Finding the pressure that gives Al2GaB3N6 (Amm2) a set change in volume per atom

Question: at which pressure does the change in volume per atom of Al2GaB3N6 (Amm2) reach −7.25 %, within 0.30 %? Answered with LDA calculations in CP2K. Runs are limited to 1, 2, 3 and 4 GPa.

At 2 GPa the calculation gives −5.25 %. This is too high, but one point gives no direction. Trying 3 GPa, which gives −7.10 %. That is near enough to −7.25 %, so the search ends after two runs.